I search for the strain along [001] under uniaxial stress that gives TiV2WO8 (P2/m) a density of 6.028 g/cm³, within 0.006 g/cm³. The runs use PBE in VASP. The available runs cover -3, -1.5, 0, +1.5 and +3 %, with nothing in between.

Starting at +3 %, I get a value of 5.947 g/cm³. The value so far is too low. Since stretching a crystal usually lowers its density, I move to 0 %, which gives 5.993 g/cm³. Since the last step goes the right way without getting there, I try -1.5 %, further on, and get 6.017 g/cm³. The last step goes the right way but not far enough, so I move on to -3 %. It gives 6.048 g/cm³. Although 6.028 g/cm³ falls between the results for the neighbouring settings -3 % and -1.5 %, neither of them comes within the tolerance, so the search ends without a match. Of the two, -1.5 % comes closest with 6.017 g/cm³, and interpolating linearly between them puts the target near -2.0 %.